The question addressed was which of 12 crystals that contain oxygen would have an effective electron mass of 0.39 mₑ with a tolerance of 0.04 mₑ. Calculations with PBEsol in VASP 6.6.1 were performed on one candidate at a time. Before these calculations, the structures were relaxed with PBE.

Values of the minimum direct gap for each candidate were available from earlier calculations and are listed in the following table.

```
candidate           minimum direct gap (eV)
Sr2TiPbO6 (I4/m)                      1.502
BaSrHf2O6 (Cmmm)                      3.691
MnGa2O4 (spinel)                      0.831
SiO2 (P4_12_12)                       5.483
Zn2GaIn3O8 (Cm)                       0.711
Sc3Zn2GaO8 (Cm)                       2.549
SrHfAl2O6 (Imm2)                      3.952
HfCd2O4 (Pbam)                        1.276
SrCaSn2O6 (P4/mmm)                    2.076
RbAg3O2 (P-3m1)                       1.378
MgZnCdO3 (P3m1)                       0.444
Mg3Cd5O8 (Pm)                         0.542
```

Earlier results for crystals that contain oxygen showed that those with a larger minimum direct gap mostly had a larger effective electron mass, and this guided the choice of candidates.

For SrHfAl2O6, the first candidate, the calculated effective electron mass was 1.16 mₑ. To lower the result, a candidate with a smaller minimum direct gap was selected, namely HfCd2O4 (1.276 eV). It gave 0.22 mₑ. A straight line through the last two results put the target at a minimum direct gap of about 1.760 eV. Of the candidates left, Sr2TiPbO6 came nearest, at 1.502 eV, and it gave 0.39 mₑ. This result identified the crystal that had been sought, after three runs.